# GaAlAs2 (P3m1): choosing the thickness of a film with (11-20) faces to obtain a given surface energy

Calculations with VASP 6.6.1, using PBEsol, are employed to determine the thickness of a film with (11-20) faces at which the surface energy of GaAlAs2 (P3m1) equals 0.666 J/m² to within 0.004 J/m². Calculations are, however, available only at 4, 8, 12 and 16 Å, so the answer must be drawn from these settings alone.

We begin at 16 Å, which gives 0.681 J/m². At the extreme setting tried first, the value came out too high. This leaves only the settings on one side of it, and of these 8 Å is the next to be tried, yielding 0.668 J/m². With the target met to within the tolerance, nothing further is required.